Band gap search among crystals that contain scandium

Task: find which of 9 crystals that contain scandium has a band gap of 2.97 eV, within 0.10 eV. Band gap calculated one candidate at a time with PBEsol in VASP.

Candidates with their mean nearest-neighbour distance, as calculated before:

```
candidate   structure  mean nearest-neighbour distance (Å)
ScGa5N6            R3                               1.9560
ScGa3In2N6       P3m1                               1.9903
LiScO2       P4_12_12                               1.9593
ScCuSi2O6        C2/c                               1.6765
ScAlN2          P-6m2                               2.0323
Sc2CrN2O2       P-6m2                               2.0176
ScVO4            Cmcm                               1.7695
ScTaSiGe       Pmc2_1                               2.5615
SrSc2TiO6        Imm2                               1.9713
```

For crystals that contain scandium, earlier results give a trend: where the mean nearest-neighbour distance is larger, the band gap is mostly smaller. The choice of candidates follows this.

The first candidate, ScGa5N6, gives 2.20 eV.

Below target, so smaller mean nearest-neighbour distance next: ScVO4, mean nearest-neighbour distance 1.7695 Å, gives 2.98 eV.

This is the crystal sought. Search closed.